The question is which of 10 films that contain nitrogen has a minimum direct gap of 1.892 eV, within 0.100 eV. The minimum direct gap is calculated for one candidate at a time with PBEsol in CP2K 2026.2. For reference, mean nearest-neighbour distance is listed below for all candidates, taken from calculations made earlier.

| candidate | crystal structure | film | mean nearest-neighbour distance (Å) |
|---|---|---|---|
| CsCSN(100) | Pnma | 4.1 Å | 1.781 |
| ZnSiN2(010) | Pna2_1 | 9.4 Å | 1.782 |
| Sc5AlN6(10-10) | P31m | 5.4 Å | 2.017 |
| YAl2N3(10-10) | P-3m1 | 13.4 Å | 1.949 |
| Ca2BrN(11-20) | R-3m | 3.7 Å | 2.395 |
| NbNO(110) | I4_1md | 7.0 Å | 1.890 |
| ZnGeN2(100) | Pna2_1 | 8.1 Å | 1.851 |
| GeSnN2(010) | Ima2 | 11.5 Å | 1.954 |
| YSc4N5(110) | C2/m | 9.1 Å | 2.092 |
| AlN(0001) | P6_3/mmc | 8.4 Å | 1.916 |

The candidates were chosen with the help of a trend seen in earlier results for films that contain nitrogen: where the mean nearest-neighbour distance is larger, the minimum direct gap is mostly smaller. First, Ca2BrN(11-20) is tried, giving 1.166 eV. Since the value is too low, a smaller mean nearest-neighbour distance is looked for. YSc4N5(110) (2.092 Å) is chosen and gives 0.832 eV. The rule of thumb is not followed by YSc4N5(110), whose result lies further from the target. Other factors than the mean nearest-neighbour distance must play a part, and the search is continued. With the result below the target, YAl2N3(10-10) is calculated next, as its mean nearest-neighbour distance of 1.949 Å is smaller. This yields 0.170 eV. With YAl2N3(10-10), the result moved away from the target instead of toward it. The mean nearest-neighbour distance is evidently not all that counts, and further candidates are tried. With the result below the target, CsCSN(100) is calculated next, as its mean nearest-neighbour distance of 1.781 Å is smaller. This yields 4.332 eV. The linear estimate from the last two results is a mean nearest-neighbour distance of about 1.879 Å. The remaining candidate nearest to that is NbNO(110), at 1.890 Å, and it gave 1.862 eV. Since the result lies within the tolerance of the target, the search among the crystals is ended here, after five runs.